Out of 13 crystals that contain nitrogen, we want the one with a band gap of 0.288 eV, within 0.070 eV. Candidates are calculated in turn with LDA, using Quantum ESPRESSO 7.5. Structure relaxation was done first, with PBE, and the values here build on those structures.

Listed below is the known mean atomic mass for each of the candidates.

| candidate | structure | mean atomic mass (u) |
|---|---|---|
| B3P2N | P3m1 | 18.06 |
| MgAl2N2 | R-3m | 21.26 |
| AlFeSbN | P3m1 | 54.65 |
| TaNbN2 | P-6 | 75.47 |
| Y2Sc4GaN7 | R3m | 37.53 |
| Ba2Ir2N3F3 | Fmm2 | 75.81 |
| ScAlN2 | P4/mmm | 24.99 |
| Sc6InN7 | Immm | 34.47 |
| Li2ZrN2 | P-3m1 | 26.62 |
| ZnSiN2 | R-3m | 30.37 |
| YSc2AlIn2N6 | Cm | 43.29 |
| Ti3AlN4 | Pm-3m | 28.33 |
| Nb2VCN2 | I4mm | 46.13 |

We can use what is known for crystals that contain nitrogen. In earlier results, those with a higher mean atomic mass mostly had a smaller band gap, so that is how we pick.

The first calculation, for Y2Sc4GaN7, gives a band gap of 0.159 eV.

That is too low, so the next pick has a lower mean atomic mass: Sc6InN7, at 34.47 u. It gives 0.309 eV.

So this crystal is the one we were looking for.